### Search over strain along [1-100] under uniaxial stress for a given mean nearest-neighbour distance in Ti3Co3Si2Ge (P-6)

For Ti3Co3Si2Ge (P-6), the strain along [1-100] under uniaxial stress that gives a mean nearest-neighbour distance of 2.4255 Å, within 0.0002 Å, is sought here with PET-OMat-S in UPET 0.3.1. Calculations can be carried out only at the following settings: -2.4, -1.2, 0 and +1.2 %.

The first run, at -1.2 %, gives 2.4156 Å. So far the result is too low, and stretching a crystal usually moves its atoms apart. This points to +1.2 % as the next setting, which yields 2.4256 Å.

The search is complete, since this value is within the tolerance. By interpolation, the setting for exactly 2.4255 Å is about +1.18 %.